This section determines the thickness of a hydrogen-capped film with (311) faces at which the ionisation energy of Ge (diamond) reaches 5.155 eV, within 0.040 eV, using PBE calculations in GPAW. Calculations are available only at the settings 3.5, 5.2, 7 and 8.7 Å.

The search begins at 3.5 Å, where the result is 5.515 eV. The value from the first run, made at the end of the available range, is too high. The search accordingly moves to the settings that remain on one side, beginning with 7 Å, which gives 4.946 eV. The target falls between the values obtained at 3.5 Å and 7 Å. A run at 5.2 Å, which lies between these settings, yields 5.178 eV. The target of 5.155 eV is thereby met within the tolerance, and the search ends after three runs.